# A chosen density for GaInN2 (P3m1), reached by varying the share of Ga replaced by Al

The question is at what share of Ga replaced by Al the density of GaInN2 (P3m1) equals 6.6 g/cm³, give or take 0.1 g/cm³. Each run is a PBEsol calculation in Quantum ESPRESSO 7.5. The available settings are 0, 33.3, 66.7 and 100 %, and no others.

The first run, at 33.3 %, gives 6.2 g/cm³. That is too low. One run alone does not tell which way to go, so the next is at 66.7 %. It gives 5.9 g/cm³. Since the last step led away from the target, the next run is at 0 %, on the opposite side. It gives 6.6 g/cm³. Good enough. The search is finished.